### Ba2ScGaO4F2 (I4/mmm): strain normal to the plane as controlled by biaxial strain in the (110) plane

Using LDA in Quantum ESPRESSO 7.5, the biaxial strain in the (110) plane was adjusted from run to run to bring the strain normal to the plane of Ba2ScGaO4F2 (I4/mmm) to -0.410 %, within 0.080 %. The available settings are limited to -1, -0.5, +0.5 and +1 %.

A first calculation at -1 % returns 0.793 %. The value so far is too high. Since a crystal that is stretched in a plane usually gets thinner across it, the next run used -0.5 %, which gave 0.391 %. A straight line through the last two runs reaches the target at about +0.50 %. The nearest available setting is +0.5 %, which gives -0.378 %. This is within the tolerance of the target, so the search ends here.